**Finding the share of Pd replaced by Rh that gives Pd (fcc) a chosen mean nearest-neighbour distance**

We searched for the share of Pd replaced by Rh that gave Pd (fcc) a mean nearest-neighbour distance of 2.7233 Å, within 0.0050 Å. The calculations used r2SCAN+rVV10 in VASP 6.6.1. We could run the calculations at 0, 25, 50, 75 and 100 % and at no other settings.

The first run was at 50 %. It gave 2.7128 Å. The result fell short. We needed a second point, so we ran at 100 %. The value was 2.6833 Å.

Fitting a straight line to the last two points gave about 32 %. At 25 %, the nearest available setting, the value was 2.7374 Å. We stopped here. The neighbours 25 % and 50 % gave results on either side of the target of 2.7233 Å, but both fell outside the tolerance. The closer was 50 %, at 2.7128 Å. Interpolating linearly between them gave roughly 39 %.